Locating a target formation energy within a set of crystals that contain arsenic

Calculations with UPET at the PET-OMat-S+D3(BJ) level were carried out candidate by candidate to find which of 13 crystals that contain arsenic has a formation energy of -0.05 eV/atom within 0.01 eV/atom. The table below gives the known mean atomic mass for all candidates.

<table>
<tr><th>candidate</th><th>structure</th><th>mean atomic mass (u)</th></tr>
<tr><td>As4Se3S3</td><td>Cm</td><td>63</td></tr>
<tr><td>Ga7Sb3As3P</td><td>P1</td><td>79</td></tr>
<tr><td>Bi5As3Te6</td><td>Pm</td><td>145</td></tr>
<tr><td>Al5GaSb2As4</td><td>P1</td><td>62</td></tr>
<tr><td>AlInAsP</td><td>Pm</td><td>62</td></tr>
<tr><td>AlGa4InAs6</td><td>R3</td><td>73</td></tr>
<tr><td>Al2In4SbAs5</td><td>Cm</td><td>84</td></tr>
<tr><td>Ga2AsP</td><td>R3m</td><td>61</td></tr>
<tr><td>Al3Ga3Sb3As2P</td><td>P31c</td><td>70</td></tr>
<tr><td>In5As3P2</td><td>C2</td><td>86</td></tr>
<tr><td>As2Te2Se</td><td>R3m</td><td>97</td></tr>
<tr><td>GaAs</td><td>zinc blende</td><td>72</td></tr>
<tr><td>Al2GaInSbAsP2</td><td>Cm</td><td>62</td></tr>
</table>

For crystals that contain arsenic, earlier results indicate that the formation energy is mostly higher where the mean atomic mass is higher. We use this to guide the choice. The first candidate is Ga7Sb3As3P, with a calculated formation energy of -0.20 eV/atom. The value lies below the target, and the next candidate, As2Te2Se, has a higher mean atomic mass of 97 u. It yields -0.04 eV/atom. With this result, the search has found the crystal it was looking for, after two runs.